### A screen of crystals of three elements by effective electron mass

Which of 13 crystals of three elements has an effective electron mass of 0.34 mₑ, within 0.06 mₑ? The effective electron mass is calculated with LDA in Quantum ESPRESSO, one candidate at a time. The table below lists the band gap of each candidate, taken from earlier calculations.

| candidate | structure | band gap (eV) |
|---|---|---|
| CaMg3O8 | R-3 | 3.228 |
| YTaO4 | P2/c | 3.981 |
| ScInN2 | P3m1 | 1.559 |
| B2PN | P-4m2 | 0.354 |
| KLaO2 | R-3m | 3.602 |
| CdZnS2 | P-4m2 | 1.327 |
| NbFeSb | half-Heusler | 0.512 |
| SrTiO3 | cubic perovskite | 1.880 |
| CaBe3O8 | R-3 | 1.940 |
| In2CdS4 | I-4 | 1.308 |
| Sc3GaO6 | R3 | 4.332 |
| Ca2SeS | P4/mmm | 1.819 |
| Al3Ga2Sb5 | R3m | 0.511 |

Within crystals of three elements, the effective electron mass has mostly been larger where the band gap is larger, according to earlier results. This rule, limited to crystals of three elements, steers the choice of candidates.

1. The first calculation, for In2CdS4, gives an effective electron mass of 0.16 mₑ.
2. The value is too low. A larger band gap should help, so Ca2SeS (1.819 eV) is next. Its result is 0.37 mₑ.

With this result the search is complete, and this is the crystal that was looked for.